The question was at which thickness of a film with (110) faces the mean nearest-neighbour distance of GaN (zinc blende) reached 1.9066 Å, within 0.0010 Å. I answered it with calculations using PBE in Quantum ESPRESSO 7.5. Runs were possible at 6.4, 8, 9.6 and 11.2 Å and at no other settings.

I started at 11.2 Å, which gave 1.9338 Å. The result from the first run, made at an end setting, was too high. Because no setting existed past that end, the search could only continue in one direction, and 9.6 Å gave 1.9253 Å. The step was in the right direction but too small. Going further to 8 Å gave 1.9221 Å. That moved in the right direction but fell short, so I went further, to 6.4 Å, which gave 1.9061 Å. With that run inside the tolerance, the search was complete after four runs.